# Crystals of space group R-3m screened for a given maximum zone-centre phonon frequency without LO shift

Among 8 crystals of space group R-3m, one with a maximum zone-centre phonon frequency without LO shift of 548.3 cm⁻¹ ± 9.0 cm⁻¹ is to be found. PBEsol calculations in Quantum ESPRESSO are made for one candidate at a time. The volume per atom of each candidate, known from earlier calculations, is listed in the table below.

\begin{tabular}{lr}
\hline
candidate & volume per atom (Å³) \\
\hline
Sb4C3 & 18.3 \\
AlAuS2 & 19.1 \\
SrHgO2 & 19.9 \\
RbYS2 & 26.4 \\
InAuS2 & 23.4 \\
CoAgO2 & 10.4 \\
GaAuS2 & 19.8 \\
Na2HCl & 18.3 \\
\hline
\end{tabular}

Among crystals of space group R-3m, a larger volume per atom has mostly been found together with a lower maximum zone-centre phonon frequency without LO shift in earlier results. The choice of the next candidate was guided by this. The first candidate is GaAuS2, for which 441.7 cm⁻¹ is obtained. The value lies below the target, and a candidate with a smaller volume per atom is taken: Sb4C3 (18.3 Å³), which gives 552.0 cm⁻¹. Sb4C3 meets the target with 552.0 cm⁻¹, after two runs.